### Screening crystals with the half-Heusler structure by lattice parameter a

Among 14 crystals with the half-Heusler structure, we want one whose lattice parameter a is 5.95 Å, within 0.03 Å. The lattice parameter a comes from rSCAN calculations in GPAW 26.7.0, one crystal at a time. The table below lists the known mean atomic mass of each candidate.

```
candidate,mean atomic mass (u)
ScAuSn,120.2
NiReSb,122.2
TiNiGe,59.7
TiNiSi,44.9
ZrSeO,62.1
TiNiSn,75.1
HfRhSb,134.4
HfPdGe,119.2
NbFeBi,119.2
YNiSb,89.8
TaIrGe,148.6
VFeSb,76.2
NiMoSi,60.9
ScPtSb,120.6
```

Among crystals with the half-Heusler structure, the lattice parameter a is mostly larger where the mean atomic mass is higher. This is known from earlier results. We choose candidates with it in mind. The first candidate is HfPdGe. The calculation gives 6.10 Å. This is too high. So we pick a crystal with a lower mean atomic mass: YNiSb, with 89.8 u. It gives 6.32 Å. Against the rule of thumb, YNiSb moves us away from the target. The mean atomic mass is clearly not all that counts. The search continues. With the value too high, the next candidate is TiNiSi, with a lower mean atomic mass (44.9 u). It yields 5.54 Å. From the last two points, a straight line suggests a mean atomic mass near 68.5 u. We take ZrSeO, which has 62.1 u. The result is 5.95 Å. So this crystal is the one we wanted. We stop.